The target is a band gap of 2.47 eV, within 0.10 eV, among 11 crystals that contain boron. Each candidate is calculated in turn with rev-vdW-DF2, using VASP 6.6.1.

Earlier calculations give the mean nearest-neighbour distance of each candidate, as listed below.

| candidate | mean nearest-neighbour distance (Å) |
|---|---|
| ScB2N3 (P6_3/mcm) | 1.554 |
| Al3B5N8 (Pm) | 1.525 |
| ScBN2 (Cmm2) | 1.602 |
| AlB3As4 (Pmm2) | 2.004 |
| AlGa2BN4 (P3m1) | 1.780 |
| GaB2N3 (Cmcm) | 1.508 |
| NaAgB2C2 (P-3m1) | 1.970 |
| B2PN (Cmm2) | 1.563 |
| B2SbN3 (C2/m) | 1.556 |
| AgBS2 (Pmc2_1) | 2.010 |
| GaB3N4 (C2/m) | 1.514 |

Within crystals that contain boron, earlier results link a larger mean nearest-neighbour distance to a smaller band gap in most cases, which guides the choice of candidates.

For B2SbN3, the first candidate, the calculation gives 0.65 eV. Since the result falls short of the target, GaB2N3 follows, its mean nearest-neighbour distance being smaller at 1.508 Å. The result is 2.44 eV. With this result, the crystal sought has been found, and the search stops after two runs.